Using revPBE in Quantum ESPRESSO 7.5, I searched for the pressure at which Cs2CdSnBr5Cl (Amm2) has a band gap of 0.37 eV, with a tolerance of 0.02 eV. The crystal structures had already been relaxed with PBEsol before these calculations were done. For this part of the report, the only settings that could be modelled were 0, 2, 4 and 6 GPa.

At 4 GPa, the first calculation gives 0.20 eV. This is too low. One result is not enough to tell which way to move, so a second run was done at 0 GPa, and it gives 0.60 eV.

A linear estimate based on the last two runs gives about 2.3 GPa. The nearest available setting is 2 GPa, and there the result is 0.38 eV. This is within the tolerance, so the search ended here.

For reference, every run is summarised in the following table in the order it was performed.

| pressure (GPa) | band gap (eV) |
|---|---|
| 4 | 0.20 |
| 0 | 0.60 |
| 2 | 0.38 |